I wanted to find the biaxial strain in the (001) plane at which the density of Ag2Au3Sn (C2/m) reaches 14.50 g/cm³, within 0.02 g/cm³, using PBEsol calculations in the unnamed code. I can only run calculations at the following settings: -1.5, -1, -0.5 and 0 %.

I started at 0 % and obtained 14.30 g/cm³. The last value was too low. Because stretching a crystal usually lowers its density, I chose -0.5 % for the next run, and it gave 14.38 g/cm³. The direction was right, the step too small. At -1 % I obtained 14.47 g/cm³. The value moved the right way, but not enough. The next run, at -1.5 %, gave 14.55 g/cm³. I found no setting that gives 14.50 g/cm³ within the tolerance. The settings -1.5 % and -1 % are adjacent, and their results lie on either side of the target without reaching it. Of the two, -1 % comes closest with 14.47 g/cm³. Interpolating linearly, the target would be reached at about -1.19 %.